This search runs through 9 crystals that contain tungsten one by one. It stops at a formation energy of -0.95 eV/atom, within 0.01 eV/atom. All calculations use PET-OMat-S+D3(BJ) in UPET 0.3.1. Earlier calculations give the mean nearest-neighbour distance of each candidate:

```json
[
  {"candidate": "WMoSe3S (Pmn2_1)", "mean nearest-neighbour distance (Å)": 2.4678},
  {"candidate": "W2Te3Se (P-6m2)", "mean nearest-neighbour distance (Å)": 2.6780},
  {"candidate": "W2MoSe2S4 (Cm)", "mean nearest-neighbour distance (Å)": 2.4288},
  {"candidate": "W2TeS3 (Pmc2_1)", "mean nearest-neighbour distance (Å)": 2.4587},
  {"candidate": "W2MoS6 (Cm)", "mean nearest-neighbour distance (Å)": 2.4028},
  {"candidate": "WS2 (P6_3/mmc)", "mean nearest-neighbour distance (Å)": 2.4072},
  {"candidate": "WMoSe2S2 (Pm)", "mean nearest-neighbour distance (Å)": 2.4434},
  {"candidate": "WMo3Se2S6 (Cm)", "mean nearest-neighbour distance (Å)": 2.4198},
  {"candidate": "W2Se3S (P2_1/m)", "mean nearest-neighbour distance (Å)": 2.4712}
]
```

Among crystals that contain tungsten, a larger mean nearest-neighbour distance mostly goes with a higher formation energy. Earlier results show this. The choice of candidate follows it.

The opening candidate, W2Se3S, yields -0.65 eV/atom. The value lies above the target. A candidate with a smaller mean nearest-neighbour distance is needed. W2MoS6, at 2.4028 Å, gives -0.97 eV/atom. Fitting a straight line to the last two points gives a mean nearest-neighbour distance of about 2.4071 Å. WS2, at 2.4072 Å, is the nearest match left. It yields -0.95 eV/atom. The result matches -0.95 eV/atom. This crystal is the answer.